Goal: find among 11 crystals of the CdI2 type a crystal whose Fermi velocity is 5.24 ×10⁵ m/s, within 0.09 ×10⁵ m/s. Each candidate was calculated separately with PW91 in FLEUR MaX-R8.1. The crystal structures had been relaxed with PBE before these calculations. The table below gives the known mean atomic mass of each candidate.

```
candidate  mean atomic mass (u)
NiRu2                      86.9
RhRu2                     101.7
FeCo2                      57.9
Co2Pd                      74.8
Ti2O                       37.2
Rh2Ir                     132.7
IrRu2                     131.5
Ir2Ru                     161.8
Co2Ag                      75.2
PtRu2                     132.4
CoRu2                      87.0
```

For crystals of the CdI2 type, earlier results indicated that the Fermi velocity is mostly higher where the mean atomic mass is higher. The choice was guided by this. The first candidate was IrRu2, and its Fermi velocity came out as 5.84 ×10⁵ m/s. The value was above the target. We moved to a lower mean atomic mass and took RhRu2 (101.7 u), which gave 5.19 ×10⁵ m/s. That matched the target of 5.24 ×10⁵ m/s, and no further crystals were checked.